Choice of strain along [001] under uniaxial stress for a set transverse strain of CdSe (rock salt)

Which strain along [001] under uniaxial stress gives CdSe (rock salt) a transverse strain of 0.32 %? The tolerance is 0.04 %. Runs with OFR2 in VASP settle this. Runs are available only at the following settings: -1.5, -0.75, +0.75 and +1.5 %.

The search starts at +1.5 %. The value there is −0.37 %.

The result up to now is too low. The relevant fact is that a crystal that is stretched in one direction usually shrinks across it. This points toward +0.75 %. At +0.75 % the value is −0.19 %.

The last two runs define a straight line. It meets the target at about −1.38 %. At −1.5 %, the nearest setting, the value is 0.42 %.

Between −1.5 % and +0.75 % the value passes the target. The setting −0.75 % is tried next. It yields 0.20 %.

No available setting meets the target of 0.32 %. The two neighbouring settings −1.5 % and −0.75 % bracket it. Both results fall outside the tolerance. The nearest is −1.5 %, which gives 0.42 %. Linear interpolation puts the target near −1.16 %.